The question here is at which pressure the electron mean free path at 300 K of Be (hcp) reaches 70.50 nm, within 0.80 nm. Calculations with r2SCAN in the unnamed plane-wave code answer it. Since the calculations can only be done at 0, 2.5, 5 and 10 GPa, the question really comes down to which of these settings gets closest.

I started at 0 GPa, which gives 68.66 nm. Starting at an extreme setting has a useful consequence here: the value was too low, so every remaining candidate lies on the same side. The next run used 5 GPa and returned 76.18 nm.

With the target somewhere between 0 GPa and 5 GPa, the obvious next setting is 2.5 GPa. The result is 72.46 nm. The search ends without a match. The target of 70.50 nm falls between the results for the neighbouring settings 0 GPa and 2.5 GPa, and both miss it by more than the tolerance. 0 GPa comes closest, with 68.66 nm. Interpolating linearly, the target would be reached at roughly 1.2 GPa.